The task is to find, among 13 crystals of space group Pm, a crystal with a density of 9.337 g/cm³, give or take 0.200 g/cm³. We compute the candidates one by one with PBE+D3(BJ) in VASP 6.6.1.

The table lists the known mean atomic mass of every candidate.

```
candidate	mean atomic mass (u)
W4As3Te2Br3	121.3
VInP2Br2	64.6
Ge4Te3S5	69.5
W3MoTe3Se4S	114.9
TaNbW2Se7S	102.2
Re3WSe5S3	102.8
TaWMo2Se3S5	79.5
NbVS4	45.3
SbAs7S12	51.5
ZrSn3Te2Se6	98.0
TiSnTe2Se2	96.6
NbWS4	67.5
Al2Ga2In4Se5S3	71.5
```

We use a trend from earlier results for crystals of space group Pm: where the mean atomic mass is higher, the density is mostly higher. The search begins with Ge4Te3S5. The result is 5.131 g/cm³. The value is below the target. We move to a higher mean atomic mass and try W4As3Te2Br3 (121.3 u), which gives 9.223 g/cm³. This crystal is the one we were looking for.